Target: a transverse speed of sound of 1.53 km/s, give or take 0.10 km/s. Candidates: 14 crystals of three elements. Method: r2SCAN in the unnamed plane-wave code, one crystal per run.

Earlier calculations give the mean nearest-neighbour distance for each candidate, as follows.

| candidate | mean nearest-neighbour distance (Å) |
|---|---|
| TiNbCo6 (P-6m2) | 2.445 |
| AlCd2Cu5 (I4/mmm) | 2.559 |
| TaMoN (P3m1) | 2.140 |
| MgZrN2 (P3m1) | 2.085 |
| NiPtAs4 (P2_1/c) | 2.414 |
| Si3GeO8 (C2/m) | 1.772 |
| CdSiAs2 (I-42d) | 2.436 |
| GaInO3 (R3c) | 1.974 |
| ZrTiN (Pmn2_1) | 2.143 |
| Ti2CuRu (P4/mmm) | 2.649 |
| Al2SbAs (P-4m2) | 2.536 |
| SiGe5N8 (I-4) | 1.804 |
| Cs3RbF4 (Pm-3m) | 2.967 |
| Ti2VPt (Heusler) | 2.702 |

The choice is guided by earlier results for crystals of three elements, in which a larger mean nearest-neighbour distance mostly meant a lower transverse speed of sound.

MgZrN2 first. Its transverse speed of sound is 3.98 km/s. Too high, so we go to a larger mean nearest-neighbour distance: Ti2VPt (2.702 Å), which gives 2.77 km/s. Above target. Next is Cs3RbF4, with a larger mean nearest-neighbour distance of 2.967 Å. Result: 1.58 km/s. That matches the target of 1.53 km/s, so this crystal is the one, found after three runs.